**Search among crystals that contain arsenic for a target band gap**

Sought: a crystal among 13 crystals that contain arsenic whose band gap is 1.892 eV, within 0.200 eV. The band gap is obtained with mBJ in VASP 6.6.1, for one candidate at a time. The crystal structures had been relaxed with r2SCAN before these calculations.

Below, the mean atomic mass, already known for every candidate, is listed.

\begin{tabular}{lr}
\hline
candidate & mean atomic mass (u) \\
\hline
AlGa3SbAs3 (Cm) & 72.83 \\
Sc2AsPO8 (I-4m2) & 26.98 \\
ScPdAs (half-Heusler) & 75.43 \\
ZnCdSn2As4 (I-4) & 89.36 \\
GaInAs2 (P3m1) & 83.60 \\
InAsS4 (I-4) & 53.00 \\
Al5Ga3As8 (Cm) & 58.97 \\
TaNbAs2 (Imm2) & 105.92 \\
Al12SbAs2P9 (Cm) & 36.42 \\
LiAsO3 (R-3) & 25.97 \\
Al2Ga2SbAs2P (Aem2) & 62.00 \\
Y2Mg3As4 (P-43m) & 61.16 \\
Al4Ga2AsP5 (Cm) & 39.76 \\
\hline
\end{tabular}

In the earlier results for crystals that contain arsenic, the band gap was mostly smaller for crystals whose mean atomic mass is higher. This trend guided the order in which candidates were examined.

1. Sc2AsPO8 is calculated first. A band gap of 5.320 eV is obtained.
2. Since the value is too high, a candidate with a higher mean atomic mass is chosen. ScPdAs (75.43 u) gives 0.520 eV.
3. The last value lies below the target. Moving to a lower mean atomic mass, Al5Ga3As8 (58.97 u) is calculated, and 1.894 eV is obtained.

The target of 1.892 eV is met by Al5Ga3As8, with 1.894 eV.